### Setting the formation energy of CdAs2 (I4_122) by adjusting the share of As replaced by P

This section determines the share of As replaced by P for which CdAs2 (I4_122) attains a formation energy of -0.0641 eV/atom, to within 0.0030 eV/atom, using LDA calculations in CP2K. It should be kept in mind that the runs are restricted to the settings 0, 25, 50, 75 and 100 %.

Starting at 25 %, the calculation returns -0.0338 eV/atom.
Because the result is too high and a single run cannot reveal the direction to take, a further calculation follows at 75 %. It gives -0.0624 eV/atom.
This result lies close enough to the target, so no further runs are needed.